At what strain along [110] under uniaxial stress does NbMo (CsCl type) attain a volume per atom of 16.239 Å³, to within 0.010 Å³? Calculations with PBEsol in GPAW are used to answer this. Within this study, a crystal can be evaluated at -3, -2, -1 and 0 % only.

The first run, at −1 %, gives 16.212 Å³. The result up to this point is too low. Given that stretching a crystal usually gives it more volume, the setting 0 % is examined next. It gives 16.261 Å³. Although 16.239 Å³ lies between the results for −1 % and 0 %, which are adjacent among the available settings, neither result falls within the tolerance. Of the two, 0 % comes closest, with 16.261 Å³. Interpolating linearly gives an estimate of about −0.4 %.